## Screening of crystals of space group I-4m2 that contain germanium for a target value of mean nearest-neighbour distance

A crystal with a mean nearest-neighbour distance of 2.361 Å, within a tolerance of 0.010 Å, is sought among 9 crystals of space group I-4m2 that contain germanium. Calculations are performed one crystal at a time, with PET-OMAD-S in UPET 0.3.1.

The mean atomic mass is known for all candidates, as shown in the table.

| candidate | mean atomic mass (u) |
|---|---|
| GeAs2Te2S2 | 77 |
| GaGe | 71 |
| ScSiGe | 49 |
| ZrGeO4 | 38 |
| GaGeSbS4 | 56 |
| GaGeSbTe4 | 111 |
| Ge2Pb3C | 130 |
| SrZnPdGe2 | 81 |
| ScInGeSe4 | 78 |

In earlier results for crystals of space group I-4m2 that contain germanium, the mean atomic mass and the mean nearest-neighbour distance mostly rise together: a higher mean atomic mass goes with a larger mean nearest-neighbour distance. This trend is used in selecting the next candidate.

The search begins with GeAs2Te2S2, giving 2.667 Å. Since the value was above the target, ZrGeO4 was tried next, with a lower mean atomic mass of 38 u. The result was 1.929 Å. Joining the last two results by a straight line, the target corresponds to a mean atomic mass of approximately 61 u. The calculation for GaGeSbS4, the nearest remaining candidate at 56 u, gave 2.551 Å. A straight line through the last two results put the target at a mean atomic mass of about 51 u. Of the remaining candidates, ScSiGe came nearest (49 u) and gave 2.533 Å. The range from 38 u to 49 u is indicated for the mean atomic mass of the wanted crystal by the results so far and by the rule used to guide the search. No untried candidate is found in that range, so the search is closed without a result. The closest value obtained was that of ScSiGe, 2.533 Å.